The task is to pick, from 11 sheets that contain molybdenum, the one whose electron affinity is 3.633 eV within 0.080 eV. We work through the candidates one by one, using HSE06@PBE in GPAW 26.7.0. The geometry of each crystal comes from an earlier relaxation with rev-vdW-DF2, a separate method.

Earlier calculations give the band gap for every candidate, as shown in the following table.

| candidate | form | band gap (eV) |
|---|---|---|
| CdMoTeO6 | single layer | 4.613 |
| WMoTe4 | 3 layers | 1.267 |
| MoO3 | 2 layers | 3.257 |
| MoSe2 | turned 180°, Se over Mo | 1.692 |
| WMoBr4O4 | single layer | 2.196 |
| MoSnO5 | 2 layers | 4.129 |
| WMoTe3Se | 2 layers | 1.378 |
| MoTe2 | turned 180°, Te over a hollow | 1.493 |
| WMoSe4 | 2 layers | 1.778 |
| MoBr2O2 | 2 layers | 2.280 |
| WMoTe2Se2 | 2 layers | 1.517 |

For sheets that contain molybdenum, earlier results suggest that a larger band gap usually goes with a larger electron affinity. This helps us decide which candidate to try. To begin, we take MoSnO5, which gives 5.378 eV. To bring the value down toward the target, we try MoBr2O2, with a smaller band gap of 2.280 eV. The result is 5.334 eV. The result is above the target. Following the rule of thumb, we move to a smaller band gap and choose WMoTe4 (1.267 eV), which gives 3.515 eV. A linear estimate from the last two results suggests a band gap of about 1.333 eV. Among the crystals still left, WMoTe3Se is nearest, at 1.378 eV. Its result is 3.299 eV. Against our expectation, WMoTe3Se gives a result further from the target. Clearly more than the band gap matters here, and we carry on. We are below the target, so we go to MoSe2, whose band gap of 1.692 eV is larger. This gives 3.608 eV. The search ends with MoSe2, at 3.608 eV. That meets the target, and it needed five runs.